Finding the biaxial strain in the (001) plane at which RbI (CsCl type) reaches the wanted maximum zone-centre phonon frequency without LO shift

I search for the biaxial strain in the (001) plane that gives RbI (CsCl type) a maximum zone-centre phonon frequency without LO shift of 60 cm⁻¹, within 1 cm⁻¹. The runs use PBEsol in GPAW. I can run the calculations at -2, -1, 0, +1 and +2 % and at no other settings.

My first run is at 0 %. It gives 63 cm⁻¹. The value lies above the target. To find the direction, I add a run at −1 %, which gives 66 cm⁻¹. A straight line through the last two runs reaches the target at about +1.0 %. The nearest setting available is +1 %, and it gives 60 cm⁻¹. This lies within the tolerance, so I stop the search.